I searched for the biaxial strain in the (0001) plane at which the density of Al2AsP (R3m) comes to 2.944 g/cm³, with a tolerance of 0.010 g/cm³, running PBE in Quantum ESPRESSO. I can only run the calculations at -2.4, -1.2, 0, +1.2 and +2.4 %, so the answer has to come from one of those settings.

At 0 % the first calculation gives 2.994 g/cm³.
At this point the value is too high. Since stretching a crystal usually lowers its density, I moved to +2.4 %, which gave 2.888 g/cm³.
Linearly, the last two runs point to about +1.1 %. I used +1.2 %, the nearest available setting, which comes out at 2.941 g/cm³.
Since this is within the tolerance, I ended the search here.